Target: a minimum direct gap of 3.17 eV (within 0.09 eV) for CS2 (Cmce). The pressure is varied and each setting is calculated with HSE06+D3 in VASP. The entries for this crystal cover 0, 1.5, 3 and 6 GPa and no other settings.

The search begins at 0 GPa with a result of 4.25 eV. Because the first run, at the end of the range, gave too high a value, all remaining candidates lie on one side. The next is 1.5 GPa, with a result of 3.72 eV. A linear estimate through the last two points gives about 3.1 GPa, so the next run is at 3 GPa. It yields 3.41 eV. The change was in the right direction but too small. A run further on, at 6 GPa, gives 2.95 eV. Neither 3 GPa nor 6 GPa, two neighbouring settings, gives a result within the tolerance, although the target of 3.17 eV lies between them. Setting 6 GPa is closer, with 2.95 eV. The target would be reached at about 4.6 GPa on a straight line between the two.